How to screen crystals that contain sulfur for a target effective electron mass

In this example, the question is which of 11 crystals that contain sulfur has an effective electron mass of 5.830 mₑ, within 0.020 mₑ. We calculate the effective electron mass for one candidate at a time, using PBEsol in GPAW. Before we start, let's look at the minimum direct gap of each candidate, as found in earlier calculations.

```json
[
  {"candidate": "Na6SeS2 (I4/mmm)", "minimum direct gap (eV)": 2.228},
  {"candidate": "MgCd5Se3S3 (Pm)", "minimum direct gap (eV)": 0.909},
  {"candidate": "Li6HS2Br (C2)", "minimum direct gap (eV)": 3.718},
  {"candidate": "Mg3CdSe3S (R3m)", "minimum direct gap (eV)": 2.024},
  {"candidate": "Ge5Te3S2 (Cm)", "minimum direct gap (eV)": 0.413},
  {"candidate": "ZnS (P3m1)", "minimum direct gap (eV)": 2.101},
  {"candidate": "ZnCd4SeS4 (Cm)", "minimum direct gap (eV)": 0.921},
  {"candidate": "MgSO4 (I-4)", "minimum direct gap (eV)": 5.637},
  {"candidate": "AlGaTeS2 (Imm2)", "minimum direct gap (eV)": 2.002},
  {"candidate": "K2Hg3Si2S8 (C2)", "minimum direct gap (eV)": 2.121},
  {"candidate": "Ge2Pb4TeSe4S (Amm2)", "minimum direct gap (eV)": 0.481}
]
```

Here a trend helps: among crystals that contain sulfur, a larger minimum direct gap mostly goes with a larger effective electron mass, according to earlier results. This guides which candidate to try next. As a first try, Ge5Te3S2 gives 0.170 mₑ. This is too low, so a crystal with a larger minimum direct gap is taken next: MgSO4, with 5.637 eV. It gives 5.837 mₑ. This is the crystal we were looking for, so the search is finished.